**Finding a target estimated Vickers hardness among crystals of space group Imm2**

The aim is to find, among 11 crystals of space group Imm2, one with an estimated Vickers hardness of 5.4 GPa, within 0.2 GPa. Candidates are calculated one by one with PET-MAD-S 1.6 in UPET 0.3.1. The bulk modulus of each candidate is known from previous calculations:

```
candidate  bulk modulus (GPa)
In5Sb2As3               49.54
Al3SbAsP                64.21
GaIn2N3                151.47
Al5P4N                  94.54
GeSn5C4                106.25
Al2GaP3                 79.69
AlGa2As2P               68.72
GaIn2P3                 68.60
Ga2InAsN2              117.18
Si7GeSn2                73.33
Al3Sb2As                55.40
```

Among crystals of space group Imm2, a higher bulk modulus mostly goes with a higher estimated Vickers hardness, according to earlier results. The search uses this.

Run 1 is Ga2InAsN2. Its estimated Vickers hardness is 6.5 GPa.

The result exceeds the target. Next is a crystal with a lower bulk modulus, GeSn5C4 (106.25 GPa), which gives 9.6 GPa.

The result for GeSn5C4 moved away from the target, against the rule of thumb. Bulk modulus alone does not decide the outcome. The search continues. Since the value is above the target, a candidate with a lower bulk modulus follows: In5Sb2As3, at 49.54 GPa. Result: 3.4 GPa.

From the last two points, a linear estimate points to a bulk modulus of roughly 67.83 GPa. GaIn2P3, with 68.60 GPa, is the nearest candidate left. Its result is 5.5 GPa.

It matches the target of 5.4 GPa. Search complete after four runs.